The search concerns which of 13 crystals of space group I4/m has a minimum direct gap of 1.672 eV to within 0.090 eV. Candidates are evaluated one by one using LDA in GPAW 26.7.0. For each candidate, the formation energy obtained in earlier calculations is summarised in the table below.

```json
[
  {"candidate": "Ca2TiSnO6", "formation energy (eV/atom)": -3.04},
  {"candidate": "Sr2ZrHfO6", "formation energy (eV/atom)": -3.70},
  {"candidate": "Sr2ZrSnS2O4", "formation energy (eV/atom)": -2.48},
  {"candidate": "Ca2ZnWO6", "formation energy (eV/atom)": -2.80},
  {"candidate": "Li2PCl5", "formation energy (eV/atom)": -1.23},
  {"candidate": "Sr2ZnWO6", "formation energy (eV/atom)": -2.84},
  {"candidate": "TaPb2BiO6", "formation energy (eV/atom)": -1.97},
  {"candidate": "Li2BiCl5", "formation energy (eV/atom)": -1.53},
  {"candidate": "Sr2ZrHfS2O4", "formation energy (eV/atom)": -3.00},
  {"candidate": "Sr2HfSnO6", "formation energy (eV/atom)": -3.18},
  {"candidate": "Sr2TaBiO6", "formation energy (eV/atom)": -2.85},
  {"candidate": "Mg2ZrSnS2O4", "formation energy (eV/atom)": -1.97},
  {"candidate": "Sr2HfTiO6", "formation energy (eV/atom)": -3.62}
]
```

For crystals of space group I4/m, it is known from earlier results that the minimum direct gap is mostly smaller where the formation energy is higher. This relation is applied when candidates are chosen.

Calculation of the first candidate, Sr2ZrHfO6, gives 3.904 eV. As the result is too high, TaPb2BiO6 is calculated next, its formation energy of -1.97 eV/atom being higher. It yields 1.701 eV. With this value, the target of 1.672 eV is reached, and this crystal was taken as the answer after two runs.